# Screening crystals that contain barium by effective hole mass

The aim is to identify, among 14 crystals that contain barium, a crystal with an effective hole mass of 0.69 mₑ within 0.06 mₑ, calculating the effective hole mass of one candidate after another with GLLB-SC in GPAW. All structures were first relaxed with PBEsol, and the properties were then calculated on those geometries.

Earlier calculations have already provided the minimum direct gap of every candidate, summarised in the table that follows.

| candidate | minimum direct gap (eV) |
|---|---|
| BaCO3 (Pnma) | 8.07 |
| BaMg2Sb2 (P-3m1) | 2.58 |
| BaTe (rock salt) | 3.47 |
| Ba2S3 (I4_1md) | 3.12 |
| BaMg2Bi2 (P-3m1) | 1.57 |
| BaTeSe (Fmmm) | 1.73 |
| BaBeTe2 (R-3m) | 2.04 |
| BaCa2S3 (P-3m1) | 4.54 |
| BaCa2As2 (Cmc2_1) | 2.04 |
| BaS (rock salt) | 4.48 |
| Ba3Te2Se (P-6m2) | 3.80 |
| BaSe (rock salt) | 4.13 |
| BaPb2As2O8 (P1) | 5.80 |
| BaTi2PbO6 (Fm-3m) | 3.62 |

Within crystals that contain barium, previous results suggest that a larger minimum direct gap usually comes with a larger effective hole mass, so the minimum direct gap serves as a guide.

The crystal BaSe comes first, and its effective hole mass turns out to be 0.55 mₑ. The value is too low, which points to a larger minimum direct gap. The next choice, BaS at 4.48 eV, yields 0.66 mₑ. This meets the target of 0.69 mₑ within the tolerance, so this crystal is the match, after two runs.